The question is at which pressure the volume per atom of LaLuAl2O6 (I-42m) reaches 10.007 Å³, within 0.030 Å³. I answered it with calculations using PET-OMat-S in UPET 0.3.1. The available runs are at 0, 3, 6 and 12 GPa, and computing at any other setting was not possible.

I began at 6 GPa and got 10.285 Å³. Here the physics helps: pressure lowers the volume per atom. With the current value too high, the search moves to 12 GPa, giving 10.021 Å³. That matches 10.007 Å³ within tolerance, so the search is done.